Among 12 crystals of space group Imm2 that contain nitrogen, we want one whose bulk modulus comes to 74.30 GPa, within 10.00 GPa. The calculations use PET-OMat-S in UPET, one candidate at a time. The table below lists the formation energy for each candidate, taken from earlier calculations.

| candidate | formation energy (eV/atom) |
|---|---|
| Ti3MoN2 | −1.102 |
| Al2InAs2N | −0.299 |
| Ta3NbN4 | −1.187 |
| HfVN2 | −1.280 |
| ZrNb2CN2 | −1.085 |
| B3P2N | −0.381 |
| HfTiVN3 | −1.523 |
| YScInN3 | −1.126 |
| Hf3VN4 | −1.531 |
| AlGa2AsN2 | −0.417 |
| Al3AsPN | −0.590 |
| VMoN2 | −0.870 |

To choose well, we use what earlier results show for crystals of space group Imm2 that contain nitrogen, namely that a higher formation energy mostly comes with a lower bulk modulus.

1. We start with AlGa2AsN2. Its bulk modulus comes out as 112.57 GPa.
2. That is too high, so next we try a crystal with a higher formation energy: Al2InAs2N, whose formation energy is −0.299 eV/atom. It gives 80.63 GPa.

We have found our crystal, so the search is finished.